Screening crystals that contain manganese for a given net spin moment per atom

Among 13 crystals that contain manganese, we look for one whose net spin moment per atom is 0.74 μB, to within 0.05 μB. Each candidate is calculated separately with RPBE, using GPAW 26.7.0. Before these calculations, the structures were relaxed with a different method, PBEsol.

Earlier calculations provide the density of states near the Fermi level of every candidate, which we collect here.

| candidate | DOS within 0.2 eV of the Fermi level (states/eV per atom) |
|---|---|
| Mn3Rh3Sn2 (P4mm) | 0.980 |
| MnCoB2 (Pmn2_1) | 0.496 |
| MnRu2Si (Heusler) | 0.575 |
| Cs2MnAgF6 (Fm-3m) | 0.248 |
| MnReS4 (P2/m) | 0.345 |
| BaMnAu2 (P4/mmm) | 0.653 |
| MnNiPdPt (Pmmm) | 0.866 |
| Mn3SnC (Pm-3m) | 0.722 |
| MnO2 (P4_2/mnm) | 0.159 |
| Mn2Co3Pd (P3m1) | 1.199 |
| Mn3In2Ru3C2 (P4mm) | 0.591 |
| Mn3Fe3Sn2 (P4mm) | 0.639 |
| MnCoS (half-Heusler) | 0.650 |

For crystals that contain manganese, earlier results suggest a simple trend: the density of states near the Fermi level and the net spin moment per atom tend to rise together, so a higher density of states near the Fermi level mostly means a larger net spin moment per atom. We let this trend guide the search. For MnCoS, the first crystal we calculate, the net spin moment per atom is 1.33 μB. That lies above the target, so we look for a lower density of states near the Fermi level. The choice is Cs2MnAgF6, whose density of states near the Fermi level is 0.248 states/eV per atom, and the result is 0.40 μB. From a linear estimate based on the last two runs, the target should lie at a density of states near the Fermi level near 0.395 states/eV per atom. The closest candidate left is MnReS4, with 0.345 states/eV per atom. Its result is 0.14 μB. With MnReS4, the value moved away from the target rather than towards it. The density of states near the Fermi level alone does not settle the question, so the search continues. We are below the target, and a crystal with a higher density of states near the Fermi level comes next: Mn3Fe3Sn2, at 0.639 states/eV per atom. Its result is 1.64 μB. The last two results give a linear estimate. The target should lie at a density of states near the Fermi level of about 0.463 states/eV per atom. Among those left, MnCoB2 is closest at 0.496 states/eV per atom. It yields 0.47 μB. A linear estimate gives a density of states near the Fermi level of about 0.529 states/eV per atom. Among the remaining candidates, MnRu2Si comes closest at 0.575 states/eV per atom. It gives 0.75 μB. The result lies within the tolerance, which makes this the crystal sought. No further candidates need to be checked.